# Pressure as a control on the minimum direct gap of ZnCdSe2 (P-4m2)

The aim is to find the pressure at which ZnCdSe2 (P-4m2) attains a minimum direct gap of 0.810 eV, to within 0.010 eV. Calculations with PBEsol in FLEUR MaX-R8.1 provide the answer. We restrict the runs to 0, 2, 4 and 6 GPa, and no intermediate settings are computed.

We begin at 0 GPa and obtain 0.719 eV.

Because the opening run already sits at the end of the range and falls short of the target, the search can only continue in one direction. The next run uses 2 GPa and yields 0.804 eV. The value now falls within the tolerance, which ends the search after two runs.